**Screening crystals of space group Cm for a prescribed volume per atom**

Calculations with PBEsol in VASP are used to search 9 crystals of space group Cm for one with a volume per atom of 20.614 Å³, within 0.500 Å³. Only one candidate is calculated at a time. The search is guided by the mean atomic mass, which is known for each candidate and given in the table below.

| candidate | mean atomic mass (u) |
|---|---|
| TaNbW2S5O3 | 70.8 |
| Ge3Sn5 | 101.4 |
| Ti3GeO8 | 28.7 |
| AlGa5P5N | 45.4 |
| Zn3HgS4 | 65.6 |
| AlIn5As6 | 87.6 |
| Al6GaP7 | 32.0 |
| Y2VGaO7 | 37.3 |
| In2AsP | 83.9 |

Earlier results for crystals of space group Cm show that those with a higher mean atomic mass mostly have a larger volume per atom. This is used to guide the choice of the next candidate.

Ge3Sn5 is calculated first. The result is 30.080 Å³. A value above the target calls for a crystal with a lower mean atomic mass. The choice falls on Zn3HgS4 (65.6 u), which yields 20.683 Å³. This result is within the tolerance of the target, so the search among the crystals is complete.